### Screening crystals that contain tin by elastic constant C44

Which of 14 crystals that contain tin has an elastic constant C44 of 43.57 GPa, within 2.00 GPa? We calculated the elastic constant C44 one candidate at a time with PET-MAD-S 1.6 in UPET 0.3.1.

For each candidate the volume per atom is already known from earlier calculations:

| candidate | volume per atom (Å³) |
|---|---|
| Cd2SnPb2S5 (R3m) | 23.555 |
| Si7Ge2Sn (R3m) | 21.970 |
| In6Au2Sn (P-3m1) | 25.700 |
| Pt4GeSn (P-6m2) | 16.190 |
| KSnBi (P6_3mc) | 38.477 |
| Ge5SnN8 (R-3m) | 10.463 |
| NaSnN (P6_3mc) | 17.614 |
| Si4Ge5Sn (I-4m2) | 22.741 |
| Si3SnSe8 (P-4) | 27.573 |
| GeSnTeSe (R3m) | 28.474 |
| LaPdRuSn2 (I-4m2) | 22.550 |
| Sn3Te2S (I4/mmm) | 30.069 |
| GeSn3 (P-4m2) | 32.294 |
| ZnGeSn2P4 (I-4) | 23.292 |

Since crystals that contain tin with a larger volume per atom have mostly shown a lower elastic constant C44 in earlier results, the candidates are chosen with this in mind.

1. Starting with GeSn3, we obtain 26.93 GPa.
2. Too low, so a smaller volume per atom was needed next. GeSnTeSe, with a volume per atom of 28.474 Å³, yields 27.25 GPa.
3. Since the result is too low, we chose Cd2SnPb2S5, whose volume per atom is smaller at 23.555 Å³, and obtained 29.27 GPa.
4. This is too low, so we turned to a crystal with a smaller volume per atom: Si7Ge2Sn, whose volume per atom is 21.970 Å³, gives 39.93 GPa.
5. As this falls short of the target, we moved to NaSnN, a crystal with a smaller volume per atom (17.614 Å³), which gives 44.15 GPa.

This lies within the tolerance around the target of 43.57 GPa, so this crystal is the one sought, found after five runs.